Finding the biaxial strain in the (0001) plane that gives TiS2 (CdI2 type) the wanted maximum zone-centre phonon frequency without LO shift

At which biaxial strain in the (0001) plane does TiS2 (CdI2 type) have a maximum zone-centre phonon frequency without LO shift of 384 cm⁻¹? We accept a deviation of 2 cm⁻¹. The calculations use LDA in CP2K. Only the settings -1.2, 0, +1.2 and +2.4 % can be used for the runs.

At 0 %, the first run gives 393 cm⁻¹.
Too high. With only one run, the direction is unknown. So we try +1.2 % next and get 383 cm⁻¹.
This is within the tolerance, so the search ends.
Between the runs, interpolation gives exactly 384 cm⁻¹ at about +1.08 %.